Target: a band gap of 1.35 eV (within 0.01 eV) for NaRhO2 (R-3m). The share of Na replaced by Li is varied and each setting is calculated with PBEsol in VASP 6.6.1. Calculations are available only at 0, 33.3, 66.7 and 100 %.

First run: 66.7 %, giving 1.26 eV.

Too low so far. A second run at 100 % fixes the direction and gives 1.36 eV.

The result lies within the tolerance, and the search stops here.

By interpolation between runs, 1.35 eV corresponds to roughly 96.7 %.